Searching among crystals that contain antimony for a target density

The aim is to find which of 11 crystals that contain antimony has a density of 6.53 g/cm³, within 0.06 g/cm³. The density is calculated for one candidate at a time with r2SCAN+D3(BJ) in the unnamed plane-wave code.

The candidates and their known mean atomic masses are listed in the table.

| candidate | structure | mean atomic mass (u) |
|---|---|---|
| AlGa3InSb5 | R3m | 96.0 |
| ScTaSb2Cl2 | P2/m | 90.1 |
| Mg2BiSb3O12 | Cmm2 | 45.3 |
| Sn6SbAs3 | R-3m | 105.9 |
| NbSbS4 | I-4 | 57.2 |
| Sb2TeSe2 | R3m | 105.8 |
| Zn2SiGeSb4 | I-4 | 89.8 |
| Sb2Te | P-3m1 | 123.7 |
| Sb2PI | P3m1 | 100.3 |
| BiSbTe3 | C2/m | 142.7 |
| Bi3SbTe2Se4 | Cm | 132.0 |

For crystals that contain antimony, earlier results show that a higher mean atomic mass mostly goes with a higher density, and the choice of candidates followed this trend.

Starting with Sn6SbAs3, the calculated density is 5.61 g/cm³. Because this is too low, we move to a higher mean atomic mass and calculate Bi3SbTe2Se4, whose mean atomic mass is 132.0 u. This gives 7.20 g/cm³. A straight line through the last two results puts the target at a mean atomic mass of about 121.0 u. Of the remaining candidates, Sb2Te comes nearest (123.7 u), and it gives 6.48 g/cm³. The search stopped here, since this crystal gives the required value within the tolerance.